The workflow calculates the minimum direct gap of 12 crystals that contain aluminium, one at a time. It stops when a result lies within 0.10 eV of 0.74 eV. The calculations use r2SCAN in VASP 6.6.1. The search uses the known mean atomic mass of each candidate, given below.

<table>
<tr><th>candidate</th><th>structure</th><th>mean atomic mass (u)</th></tr>
<tr><td>AlGa4InAs6</td><td>P3m1</td><td>72.52</td></tr>
<tr><td>LaTa2AlSe8</td><td>C2</td><td>96.63</td></tr>
<tr><td>Zn2Al3GaO8</td><td>Cm</td><td>29.24</td></tr>
<tr><td>Al2BN3</td><td>I-4m2</td><td>17.80</td></tr>
<tr><td>ScAlCd4O7</td><td>P6_3/mmc</td><td>48.74</td></tr>
<tr><td>LaLuAl2O6</td><td>Pm</td><td>46.38</td></tr>
<tr><td>NbAlO4</td><td>P2_1/c</td><td>30.65</td></tr>
<tr><td>Al2GaInN4</td><td>P3m1</td><td>36.82</td></tr>
<tr><td>AlBAsN</td><td>R3m</td><td>31.68</td></tr>
<tr><td>LaAlO3</td><td>R3m</td><td>42.78</td></tr>
<tr><td>AlGa6As5P2</td><td>R3m</td><td>62.99</td></tr>
<tr><td>Sr2AlBiO6</td><td>Fm-3m</td><td>50.72</td></tr>
</table>

Earlier results cover crystals that contain aluminium. They show that a higher mean atomic mass mostly comes with a smaller minimum direct gap. The workflow uses this to pick candidates.

The search starts with LaAlO3. The result is 4.12 eV. This result is too high. The next candidate therefore has a higher mean atomic mass. It is LaTa2AlSe8, with a mean atomic mass of 96.63 u. Its result is 0.75 eV. This is the crystal the search was looking for. It was found after two runs.